Among 9 crystals that contain sulfur, we look for a density of 4.699 g/cm³, allowing a tolerance of 0.080 g/cm³. The density is computed with r2SCAN+D3(BJ) in the unnamed plane-wave code, one candidate at a time.

Each candidate's mean atomic mass is available beforehand and is shown below.

```
candidate             mean atomic mass (u)
Zn4Cd4SeS7 (P3m1)                    63.41
Li3AlGa2Se3S3 (Cm)                   43.36
Ti3ReS8 (Pmm2)                       48.86
Zn3Hg3Te2Se3S (P31m)                110.17
TiSn2TeSeS4 (Cm)                     68.90
Zn2AlCuS4 (I-42m)                    43.69
LiIn2BiS2 (I-4m2)                    84.95
BiSb3Se4S2 (Pm)                      95.43
Sc2CuAgS4 (I-42m)                    48.70
```

Earlier results for crystals that contain sulfur show a tendency for the density to be higher when the mean atomic mass is higher. This is used to guide the selection. Starting with Ti3ReS8, we obtain a density of 4.353 g/cm³. Because this is too low, the search moves to Zn4Cd4SeS7, a crystal with a higher mean atomic mass of 63.41 u. Its result is 4.690 g/cm³. This crystal is therefore the one that was sought, and the search ends after two runs.